Calculations with PET-OMat-S in UPET were run for Mn3Ga4Ni9 (P4/mmm) to find the biaxial strain in the (001) plane giving a strain normal to the plane of −2.466 %, within 0.200 %. Only the settings -1.6, -0.8, +0.8 and +1.6 % were accessible to the calculations.

Starting at +0.8 %, the calculation returned −1.199 %. The value at that point was too high. Since a crystal that is stretched in a plane usually gets thinner across it, the next run used +1.6 %, which gave −2.440 %. This was within the tolerance, and the search ended there.